Finding a chosen density among crystals that contain oxygen

Target: a density of 5.58 g/cm³, within 0.09 g/cm³, for one of 10 crystals that contain oxygen. Calculations are done one at a time with PBEsol in VASP 6.6.1. Listed below is the mean atomic mass of every candidate, known in advance.

| candidate | structure | mean atomic mass (u) |
|---|---|---|
| Au8SO3 | P-42m | 138 |
| BaTiO3 | Amm2 | 47 |
| ScInO3 | I4/mcm | 42 |
| Zn3Cd2O5 | I-4m2 | 50 |
| Ba2Ti3PbO9 | Cmm2 | 51 |
| Cr3GaO | Pm-3m | 48 |
| CdBi2O6 | C2/m | 70 |
| SrVO3 | cubic perovskite | 37 |
| Ba3ZrRu2O9 | P4/mmm | 57 |
| Ba2CuWO6 | I4/mmm | 62 |

Guide for the choice: in earlier results for crystals that contain oxygen, mean atomic mass and density mostly rise together.

Run 1 is Cr3GaO. Result: 7.41 g/cm³. The result is above target. Next comes SrVO3, whose mean atomic mass is lower at 37 u, and it gives 5.57 g/cm³. This crystal fits the target, and the search ends after two runs.